Finding the strain along [100] under uniaxial stress that gives HfTiB2 (Pmc2_1) a chosen mean nearest-neighbour distance

At which strain along [100] under uniaxial stress does the mean nearest-neighbour distance of HfTiB2 (Pmc2_1) come to 2.1265 Å, within 0.0020 Å? I answered this with calculations using PBEsol in VASP. Only -2, -1, 0, +1 and +2 % can be used as settings.

At 0 %, the first calculation yields 2.1161 Å.

At this point the result was too low. It is known that stretching a crystal usually moves its atoms apart, so the next run used +1 % and gave 2.1255 Å. This is within the tolerance of the target, so I stopped the search here.